# Selecting from crystals of space group I-42m by minimum direct gap

Using GPAW with PBEsol, we calculate the minimum direct gap of 8 crystals of space group I-42m, one at a time, until one reaches 1.99 eV within 0.06 eV.

Each candidate's mean atomic mass is already available, as shown below.

| candidate | mean atomic mass (u) |
|---|---|
| BaTiAl2O6 | 34 |
| RbLaSn2O6 | 56 |
| Zr3TiO8 | 37 |
| Zn2InAgTe4 | 108 |
| MgCd2HgSe4 | 96 |
| Zr3TiSe8 | 79 |
| Zr3TiS8 | 48 |
| KScTi2O6 | 28 |

Among crystals of space group I-42m, a higher mean atomic mass has mostly gone with a smaller minimum direct gap in earlier results. We use this to pick candidates.

The first result, for Zr3TiS8, is 0.69 eV. The value is too low, and KScTi2O6, having a lower mean atomic mass of 28 u, is therefore examined. It gives 2.06 eV. A straight line through the last two results puts the target at a mean atomic mass of about 29 u. The closest remaining candidate is BaTiAl2O6 (34 u), which gives 1.78 eV. The search ends without a hit. Going by the results so far and the rule we followed, the mean atomic mass of the wanted crystal should lie between 28 u and 34 u. None of the untried candidates meets this. For reference, the nearest result was 2.06 eV, for KScTi2O6.